The aim is to find the biaxial strain in the (001) plane that gives ZnSe (zinc blende) a strain normal to the plane of 1.24 %, to within 0.20 %. Runs with PBEsol in VASP 6.6.1 settle the question. Runs are available only at the following settings: -2, -1, +1 and +2 %.

Starting at +1 %, the calculation gives -1.20 %.

At this point the value is too low. We know that a crystal that is stretched in a plane usually gets thinner across it. Following that, the next choice is -1 %, and the result is 1.20 %. That is within the tolerance of the target, so the search ends after two runs in total.